The question was which of 12 crystals that contain phosphorus comes to an effective hole mass of 0.175 mₑ, within 0.007 mₑ. I calculated the effective hole mass one candidate at a time with SCAN in GPAW. The geometries come from an earlier relaxation with r2SCAN, not from these calculations. For each candidate, the band gap is known from earlier calculations. Here they are:

| candidate | band gap (eV) |
|---|---|
| Al2GaAsP2 (Imm2) | 1.75 |
| Ga5AsP4 (Cm) | 1.75 |
| Al2Ga3InP6 (P3m1) | 1.49 |
| Ga2InAs2P (Imm2) | 0.81 |
| AlGeP (P3m1) | 0.96 |
| AlGa2As2P (Imm2) | 1.69 |
| Al8As5P3 (Amm2) | 1.68 |
| Al5AsP4 (Cm) | 1.82 |
| Al2InAsP2 (Imm2) | 1.65 |
| B3AsP2 (Imm2) | 1.40 |
| Al5In3As4P4 (P1) | 1.72 |
| Al6AsP5 (C222) | 1.79 |

In earlier results for crystals that contain phosphorus, the ones with a larger band gap mostly have a larger effective hole mass too, so I picked candidates with that in mind. I started with AlGa2As2P, whose effective hole mass came out at 0.198 mₑ. To bring the value down, the next candidate needed a smaller band gap, so I took Al8As5P3 (1.68 eV), which gave 0.325 mₑ. Al8As5P3 did not behave as the rule of thumb suggested and moved the result away from the target. Evidently the band gap is not the whole story, and I kept going. To bring the value down, the next candidate needed a smaller band gap, so I took AlGeP (0.96 eV), which gave 0.174 mₑ. That matches 0.175 mₑ, so this crystal is the one the search was after.